**Target band gap for B6P5N (Cm): scan of shear strain between [100] and [010]**

The band gap of B6P5N (Cm) is to reach 1.12 eV within 0.02 eV. The shear strain between [100] and [010] needed is found by calculations with LDA in GPAW. Before these calculations, all structures were relaxed with r2SCAN. The available settings are limited to 0, +1.5, +3 and +4.5 %.

At 0 % the value is 1.19 eV. The first run used the extreme setting, and its value was too high, so only settings on one side remain. Next is +1.5 %, giving 1.16 eV. A straight line through the last two results points to about +3.5 %. The nearest setting, +3 %, gives 1.06 eV. Between +1.5 % and +3 % the result passes 1.12 eV, but neither setting is close enough. Best available: +1.5 %, 1.16 eV. Estimated crossing by linear interpolation: about +2.1 %.